At which share of Te replaced by S does the lattice parameter a of Bi2Sb2Te5Se (single layer) equal 4.2777 Å, within 0.0200 Å? Calculations with PBE in the unnamed code settle it. The search is limited to 0, 20, 60, 80 and 100 %. Runs cannot be made at any other setting.

First run: at 60 %, the value is 4.1347 Å. The value is below the target. One run does not show which way to go. So a second run is made at 80 %, giving 4.0781 Å. The target lies the other way. The next setting is 20 %. It yields 4.2680 Å. That is close enough to 4.2777 Å. No further runs are needed.